Adjusting the share of S replaced by Se to obtain a chosen volume per atom for BaS (rock salt)

This part of the report searches for the share of S replaced by Se that gives BaS (rock salt) a volume per atom of 36.368 Å³, within 0.200 Å³, based on calculations with PBE in GPAW. Only the settings 0, 50, 75 and 100 % were available for the runs.

The search begins at 0 %, where the result is 33.446 Å³. A value below the target was obtained in the first run, which used a setting at one end of the range. The search is therefore continued on the one remaining side, with 50 %. The result is 35.322 Å³. The last two runs give a straight line that meets the target at roughly 78 %, and the run at the closest available setting, 75 %, gives 36.230 Å³. This is close enough to the target of 36.368 Å³, so the search ended after three runs.